### Searching over pressure for a target basal-plane product of resistivity and mean free path in TaAl3 (I4/mmm)

The aim here is to find the pressure that gives TaAl3 (I4/mmm) a basal-plane product of resistivity and mean free path of 55.525 ×10⁻¹⁶ Ω m², within 0.300 ×10⁻¹⁶ Ω m². I ran the calculations with PBEsol in Quantum ESPRESSO. Runs can be done at 0, 3, 6 and 9 GPa and at no other setting.

At 0 GPa, the first run gave 54.965 ×10⁻¹⁶ Ω m².

Starting from the extreme setting gave a result below the target, so there was only one direction left to go. I moved to 6 GPa, and the result was 57.056 ×10⁻¹⁶ Ω m².

A linear estimate from the last two runs points to about 1.6 GPa. I used 3 GPa, the closest available setting, and it gave 56.560 ×10⁻¹⁶ Ω m².

No setting met the tolerance. The target of 55.525 ×10⁻¹⁶ Ω m² lies between the results for 0 GPa and 3 GPa, which are neighbouring settings, but neither result is close enough. The closer of the two is 0 GPa, at 54.965 ×10⁻¹⁶ Ω m². A straight line between the two results reaches the target at about 1.1 GPa.

All runs mentioned so far are listed below in the order in which they were run.

| pressure (GPa) | basal-plane product of resistivity and mean free path (×10⁻¹⁶ Ω m²) |
|---|---|
| 0 | 54.965 |
| 6 | 57.056 |
| 3 | 56.560 |